For GaP (R-3m), the pressure is sought at which the lattice parameter c equals 18.6598 Å within a tolerance of 0.0300 Å. The calculations are done with LDA in VASP. A run may be performed at each of the settings 0, 4, 8 and 12 GPa, but at no other setting.

The initial calculation at 0 GPa yields 18.9153 Å. It is known that pressure usually shortens the lattice parameters. As the value so far is too high, the next setting lies on the side this indicates, and the run at 8 GPa gives 18.4576 Å. A straight line through the last two runs reaches the target at about 4.5 GPa. The nearest available setting is 4 GPa, which gives 18.6649 Å. The result agrees with the target of 18.6598 Å within the tolerance, so the search is complete after three runs.